This search covers 14 films with (0001) faces. The target is a work function of 5.02 eV, within 0.06 eV, and each candidate gets its own PBEsol run in VASP.

Earlier calculations provide the following values of mean nearest-neighbour distance for the candidates.

\begin{tabular}{lrrr}
\hline
candidate & crystal structure & film & mean nearest-neighbour distance (Å) \\
\hline
LiAu2Hg(0001) & – & 7 Å, Au at the surface & 2.771 \\
BaSn3(0001) & P6\_3/mmc & 8.1 Å & 3.179 \\
Ag(0001) & R-3m & 14.0 Å & 2.852 \\
Pt2Sn3(0001) & P6\_3/mmc & 19.5 Å & 2.720 \\
Ru3Re(0001) & P6\_3/mmc & 8.6 Å & 2.549 \\
Co3Ir2(0001) & – & 10 Å, Ir at the surface & 2.437 \\
Mn3Ir(0001) & – & 8 Å, Mn at the surface & 2.354 \\
Ni3Sn(0001) & P6\_3/mmc & 8.4 Å & 2.511 \\
Sb(0001) & R-3m & 7.4 Å & 2.922 \\
Zr(0001) & hcp & 7.7 Å & 3.081 \\
TaSi2(0001) & P6\_222 & 10.9 Å & 2.575 \\
Ni2Cu(0001) & – & 12 Å, Cu at the surface & 2.444 \\
Ti3Pb(0001) & P6\_3/mmc & 9.5 Å & 2.783 \\
AgPd2(0001) & – & 7 Å, Pd at the surface & 2.782 \\
\hline
\end{tabular}

For films with (0001) faces, those with a larger mean nearest-neighbour distance mostly have a smaller work function. We use this to choose the next candidate. The first candidate is Ni3Sn(0001). Its work function comes out as 4.84 eV. That falls short. A smaller mean nearest-neighbour distance should help, so we take Co3Ir2(0001) with 2.437 Å. It yields 5.49 eV. Fitting a straight line to the last two results points to about 2.491 Å in mean nearest-neighbour distance. Among those left, Ni2Cu(0001) is nearest with 2.444 Å. Its result is 5.06 eV. This crystal is the one we were looking for.